The aim here is to find the biaxial strain in the (0001) plane at which Ga6PN5 (P31m) attains a maximum zone-centre phonon frequency without LO shift of 625.49 cm⁻¹, to within 1.00 cm⁻¹. The answer comes from calculations with PBEsol, run in the unnamed code. Within this study, a crystal can be computed at 0, +0.5, +1 and +1.5 % only.

A first calculation at 0 % yields 646.54 cm⁻¹. With the extreme setting of the first run giving too high a result, every remaining candidate lay on a single side of it. Of these, +1 % was tried next, and the calculation returned 632.70 cm⁻¹. A straight line through the last two runs reaches the target at about +1.52 %. The nearest available setting is +1.5 %, which gives 625.65 cm⁻¹. This meets the target within the tolerance, and three runs were needed in all.